The question addressed here was at which strain along [100] under uniaxial stress the volume per atom of Zr2Hf3CrN6 (P2/m) would equal 11.130 Å³ to within 0.007 Å³. It was answered with PBEsol calculations in VASP 6.6.1. The grid of settings comprised -1, 0, +1 and +2 % only.

The first run, at 0 %, gave 11.039 Å³.
The run so far had given a value that was too low. The next setting, +1 %, was taken on the side indicated because stretching a crystal usually gives it more volume. It yielded 11.079 Å³.
From the last two points, a linear estimate put the target at roughly +2.3 %. The closest setting, +2 %, was used next and gave 11.129 Å³.
The value was within the tolerance, and the search was complete after three runs.